**Finding a target volume per atom among crystals of space group I4/mmm that contain sulfur**

The task: among 9 crystals of space group I4/mmm that contain sulfur, find one with a volume per atom of 19.7 Å³, within 0.3 Å³. Each candidate is calculated in turn with PBE+D3(BJ) in VASP 6.6.1.

For every candidate, the mean atomic mass is known in advance:

```
candidate  mean atomic mass (u)
Ga5Te3S2                     80
Hf2CS2                       87
Zn2Sn3S5                     65
Mg3Zn2S5                     36
Sn2CS2                       63
BaS2                         67
Ti2CS2                       34
Zr2CS2                       52
Sb2TeS2                      87
```

Among crystals of space group I4/mmm that contain sulfur, a higher mean atomic mass mostly goes with a larger volume per atom. Earlier results show this. We use it to pick the next candidate. The search begins with Mg3Zn2S5. It gives 16.6 Å³. That is too low. So a crystal with a higher mean atomic mass comes next: Zr2CS2, whose mean atomic mass is 52 u. It gives 19.8 Å³. That is close enough to 19.7 Å³. The search ends after two runs.